Reaching a target density in BaLa2TiO6 (R32) by adjusting the pressure

The target is a density of 5.61 g/cm³ for BaLa2TiO6 (R32), with a tolerance of 0.03 g/cm³. Runs with PBE in GPAW are made at different values of the pressure until it is met. No settings other than 0, 2, 4 and 8 GPa can be run.

Starting at 0 GPa, the calculation returns 5.08 g/cm³. So far the value is too low. The relevant fact is that pressure raises the density. Accordingly, 4 GPa is tried next. Its result is 5.37 g/cm³. A linear estimate from the last two results points to about 7.3 GPa. The closest setting that can be used is 8 GPa. It yields 5.63 g/cm³. The target of 5.61 g/cm³ is thus met within the tolerance. The search ends after three runs.